## A survey of crystals of space group R-3c for a target minimum direct gap

To identify, among 10 crystals of space group R-3c, a crystal with a minimum direct gap of 2.521 eV to within 0.200 eV, HSE06@PBE calculations in GPAW are carried out for one candidate after another. The calculations start from structures that had been relaxed with r2SCAN. The following table lists the known mean atomic mass of all candidates.

\begin{tabular}{lr}
\hline
candidate & mean atomic mass (u) \\
\hline
InCl3 & 55.29 \\
AlF3 & 20.99 \\
In2O3 & 55.53 \\
Lu2S3 & 89.22 \\
LaGaO3 & 51.33 \\
SrCO3 & 29.53 \\
CdSe3C & 72.27 \\
InBr3 & 88.63 \\
CdCO3 & 34.48 \\
InF3 & 42.95 \\
\hline
\end{tabular}

Which candidate to try is decided with reference to crystals of space group R-3c, for which earlier work shows that a higher mean atomic mass is mostly accompanied by a smaller minimum direct gap.

We begin with AlF3, which gives 10.494 eV. The value lies above the target, and InBr3, whose mean atomic mass of 88.63 u is higher, is tried next. The result is 2.010 eV. Being too low, the result points towards a lower mean atomic mass. The choice falls on CdSe3C (72.27 u), which gives 1.376 eV. Against expectation, CdSe3C lies further from the target than before, which shows that the mean atomic mass alone does not decide the outcome. We proceed with the search. The next candidate, InCl3, has a lower mean atomic mass, namely 55.29 u, since the last result was too low. Its value is 3.289 eV. On a linear estimate from the last two results, the target corresponds to a mean atomic mass of roughly 62.11 u. The closest remaining candidate is In2O3, at 55.53 u, which yields 2.641 eV. As the value lies within the tolerance of the target, this crystal is the one sought, found after five runs.